# Finding the strain along [11-20] under uniaxial stress that gives WSeS (P3m1) a chosen volume per atom

The strain along [11-20] under uniaxial stress is adjusted until the volume per atom of WSeS (P3m1) lies within 0.02 Å³ of 19.36 Å³. Each run uses PET-MAD-S 1.6+D3(BJ) as implemented in UPET. Each calculation must use one of the settings -1.5, -0.75, 0, +0.75 and +1.5 %. Settings outside this list are not available.

Starting at 0 %, the calculation returns 19.26 Å³. It is known that stretching a crystal usually gives it more volume. With the current value too low, this fixes the side on which the next setting lies. The run at +0.75 % gave 19.36 Å³. The target was 19.36 Å³, and this result lies within the tolerance. The search therefore ends.